Tuning the volume per atom of ScAu2BiO4 (P-3m1) by biaxial strain in the (0001) plane

The aim here is to find the biaxial strain in the (0001) plane at which the volume per atom of ScAu2BiO4 (P-3m1) reaches 15.66 Å³, within 0.03 Å³. The calculations use r2SCAN in VASP. Calculations were possible only at -1.5, -0.75, 0, +0.75 and +1.5 %.

The search begins at 0 %, with a result of 15.97 Å³.

The value so far is too high. Since stretching a crystal usually gives it more volume, the next setting should lie on the side that corrects this, so we try -1.5 %, which gives 15.67 Å³.

That is close enough to the target of 15.66 Å³, and the search stops after two runs.